Among 10 crystals that contain hafnium, one with an effective hole mass of 4.61 mₑ within 0.03 mₑ is the goal. We compute the effective hole mass candidate by candidate with PBE in GPAW 26.7.0.

Earlier calculations supply the band gap for all candidates, and the table below lists them.

| candidate | structure | band gap (eV) |
|---|---|---|
| HfSnO4 | P2_1/c | 2.403 |
| HfCdO3 | R32 | 2.277 |
| ZrHfTiSiO8 | I-4m2 | 3.691 |
| NaLaHf2S6 | Amm2 | 0.880 |
| Hf3TiO8 | Pmm2 | 2.639 |
| Hf2SiN4 | Cc | 2.279 |
| ZrHf2TiO8 | Cmm2 | 2.517 |
| ZrHfSi2O8 | Cmm2 | 2.918 |
| ZrHfGe2O8 | I-4m2 | 3.980 |
| Hf2GeSnO8 | Immm | 1.851 |

Earlier results for crystals that contain hafnium show that those with a larger band gap mostly have a larger effective hole mass, and this guides the choice of the next candidate.

First in line is NaLaHf2S6, with a calculated effective hole mass of 0.75 mₑ.

Too low, so we pick a crystal with a larger band gap. The choice is ZrHfTiSiO8, at 3.691 eV, which gives 4.63 mₑ.

With this result, the search has found the crystal it looks for.